Task: find the biaxial strain in the (100) plane at which the in-plane stress of ZnAlInTe2S2 (C2) reaches 0.410 GPa, within 0.080 GPa. We answer this with PET-OMat-S calculations in UPET 0.3.1. Pick the setting from this list: -1.6, -0.8, +0.8 and +1.6 %. Other values cannot be run.

We start at +1.6 %. The result is 0.703 GPa.

The current value is too high. Because more stretching needs more tensile stress, the next setting is -0.8 %. This run gives -0.400 GPa.

A straight line through the last two runs reaches the target at about +0.96 %. The nearest available setting is +0.8 %. It gives 0.354 GPa.

We are close enough to 0.410 GPa now, so we stop. In total we made three runs.